## Target estimated Vickers hardness: a search through elemental crystals

Which of 11 elemental crystals reaches an estimated Vickers hardness of 6.36 GPa? A deviation of up to 0.20 GPa is accepted. The candidates are calculated one after the other, using PET-OMAD-S in UPET. Known values of the bulk modulus from earlier calculations are listed for all candidates.

<table>
<tr><th>candidate</th><th>structure</th><th>bulk modulus (GPa)</th></tr>
<tr><td>Si</td><td>Ia-3</td><td>85</td></tr>
<tr><td>Si</td><td>diamond</td><td>88</td></tr>
<tr><td>Sn</td><td>R-3</td><td>39</td></tr>
<tr><td>Ge</td><td>R-3</td><td>58</td></tr>
<tr><td>Si</td><td>I4/mmm</td><td>83</td></tr>
<tr><td>Sn</td><td>diamond</td><td>42</td></tr>
<tr><td>C</td><td>diamond</td><td>424</td></tr>
<tr><td>Si</td><td>C2/m</td><td>81</td></tr>
<tr><td>Sn</td><td>Cmcm</td><td>35</td></tr>
<tr><td>Si</td><td>R-3</td><td>82</td></tr>
<tr><td>Si</td><td>Cmcm</td><td>78</td></tr>
</table>

Earlier results cover elemental crystals. Within this group, the estimated Vickers hardness is mostly higher when the bulk modulus is higher. This trend guides the next choice. C is calculated first. It gives 71.13 GPa. Too high. The next pick is Si (Cmcm), whose bulk modulus is lower, at 78 GPa. It gives 6.55 GPa. The tolerance is met. This crystal is the result of the search.